**Searching crystals of 5 elements for a chosen formation energy**

Our target is a formation energy of -0.99 eV/atom, with a tolerance of 0.08 eV/atom, somewhere among 8 crystals of 5 elements. We calculate the candidates one by one with PBEsol in SIESTA. We start from the volume per atom of the candidates, taken from earlier calculations and collected in the table below.

```
candidate,volume per atom (Å³)
Sr2Ca4GeSnO2 (Cmmm),22.811
HfSiGeSnO8 (Imm2),10.655
BaTaAlPbO6 (F-43m),12.322
La4Cu2AgHgSb8 (I-42m),25.354
Ga2InSbAsP (Pmm2),25.839
Mn2AlInCd2Cu2 (P4mm),15.347
HfSi2GeSn2N8 (Pm),13.616
Mg2Ge2SbAs2P (C2),25.940
```

The search is guided by a trend seen in earlier results for crystals of 5 elements. Those with a larger volume per atom mostly also have a higher formation energy.

1. First up is Mg2Ge2SbAs2P, with a result of -0.18 eV/atom.
2. Since the value is too high, we pick Sr2Ca4GeSnO2, whose volume per atom is smaller at 22.811 Å³. The calculation gives -1.71 eV/atom.
3. From a straight line through the last two points, the target should lie near a volume per atom of 24.283 Å³. Among the remaining candidates, La4Cu2AgHgSb8 (25.354 Å³) is closest, and it yields -0.71 eV/atom.

The search ends here without a match. Judging from the results so far and the rule that guided the search, the crystal we want should have a volume per atom between 22.811 Å³ and 25.354 Å³, but none of the untried candidates falls in that range. The closest result was that of La4Cu2AgHgSb8, at -0.71 eV/atom.